We seek the pressure at which the volume per atom of ZrPtGe (half-Heusler) comes to 17.92 Å³, within 0.06 Å³. Each run is a calculation with SCAN in GPAW. The settings open to calculation are 0, 3, 6 and 12 GPa.

A first calculation at 6 GPa gives 18.43 Å³. At this stage the value is too high. Because pressure lowers the volume per atom, the search moves to 12 GPa. The result is 17.90 Å³. The tolerance is satisfied. The search therefore ends. An interpolation between the runs places the exact value of 17.92 Å³ near 11.77 GPa.